# Finding the pressure that gives Lu2TlAg (Heusler) a target density

The density of Lu2TlAg (Heusler) should come to 11.50 g/cm³, within 0.04 g/cm³. I search over the pressure, with optB88-vdW in VASP. The available settings are 0, 1.5, 3, 4.5 and 6 GPa, and nothing in between.

Starting point 3 GPa. Result: 11.92 g/cm³. Current result: too high. Because pressure raises the density, the next setting is 1.5 GPa. It gives 11.71 g/cm³. A straight line through the last two runs reaches the target at about 0.0 GPa. The nearest setting available is 0 GPa, which gives 11.48 g/cm³. That meets the target of 11.50 g/cm³, and I end the search.